**Finding the biaxial strain in the (001) plane that gives Sc3InN (Pm-3m) the strain normal to the plane we want**

Here we're looking for the biaxial strain in the (001) plane that gives Sc3InN (Pm-3m) a strain normal to the plane of 0.486 %, within 0.050 %. The calculations are done with PBEsol in VASP 6.6.1. We can only run it at -1, -0.5, +0.5 and +1 %, so those are the settings to pick from.

First try: -0.5 %, which gives 0.238 %.
The value so far is too low, and we know that a crystal that is stretched in a plane usually gets thinner across it. That points us to -1 %, which gives 0.481 %.
That lands inside the tolerance around the target of 0.486 %, so we stop.